**Crystals of space group I-4 with a prescribed volume per atom**

Problem: which of 11 crystals of space group I-4 has a volume per atom of 13.429 Å³, within 0.800 Å³? The volume per atom is calculated with SevenNet-l3i5 in SevenNet, one candidate at a time. For each candidate, the mean atomic mass is already available:

```
candidate   mean atomic mass (u)
AlGaCu2S4                     44
AlAg2BSe4                     71
MgCdPb2N4                     76
LiZrHfBiO6                    58
MgCdPb2P4                     84
MgCdPb2As4                   106
GaIn2AsN4                     54
Si4PbC5                       38
SiGePb2O8                     54
BaSrZrTiO6                    46
MgCdPb2Sb4                   130
```

Within crystals of space group I-4, earlier results show that candidates with a higher mean atomic mass mostly have a larger volume per atom. The next candidate is chosen accordingly.

1. The first candidate is SiGePb2O8. Its volume per atom comes out at 11.573 Å³.
2. Too low. Next is a crystal with a higher mean atomic mass, namely LiZrHfBiO6 (58 u), which gives 13.495 Å³.

This crystal meets the target 13.429 Å³ within the tolerance, so it is the one sought. The search ends after two runs.